A series of PBE calculations with GPAW was used to identify the biaxial strain in the (0001) plane at which the volume per atom of Co5Cu3 (P-6m2) comes to 11.558 Å³, within 0.040 Å³. Calculations are available only at the following settings: -2.4, -1.2, 0, +1.2 and +2.4 %.

An initial calculation at 0 % yields 11.348 Å³. It is known that stretching a crystal usually gives it more volume. As the value so far was too low, the search moved to +1.2 %, where the result was 11.535 Å³. The search concludes at +1.2 %, whose value of 11.535 Å³ meets the target.